Adjusting thickness of a hydrogen-capped film with (110) faces to reach a chosen minimum direct gap in SiGe (zinc blende)

The task was to determine at which thickness of a hydrogen-capped film with (110) faces SiGe (zinc blende) has a minimum direct gap of 2.29 eV to within 0.05 eV. I answered it with PBE runs in CP2K. I can only run calculations at the following settings: 4, 6, 7.9 and 9.9 Å.

At 6 Å, the first result was 1.67 eV. With the value too low and only one run done, I chose 9.9 Å as a probe. It gave 1.24 eV. That moved away from the target. I turned to the other side and tried 4 Å, which gave 2.27 eV. The result lies within the tolerance of the target, so no further runs are needed.

Below I list the complete set of runs described so far, ordered as they were made.

```
thickness (Å)	minimum direct gap (eV)
6	1.67
9.9	1.24
4	2.27
```